The target is a density of states near the Fermi level of 0.820 states/eV per atom for AlCo (CsCl type), with a tolerance of 0.020 states/eV per atom. Runs with revPBE in FLEUR are made at different values of the thickness of a film with (110) faces until it is met. The crystal structures were relaxed beforehand with PBEsol. Runs can be carried out at 6, 8, 10 and 12 Å, and at no other setting.

The search begins at 12 Å, which yields 0.497 states/eV per atom.
The opening run, at an outermost setting, returned a value below the target. All remaining candidates lie on one side of it. The search continues with 8 Å, which gives 0.692 states/eV per atom.
Since the last step fell short, the setting is pushed further to 6 Å. The result is 0.829 states/eV per atom.
This meets the target of 0.820 states/eV per atom within the tolerance. Three runs were needed in total.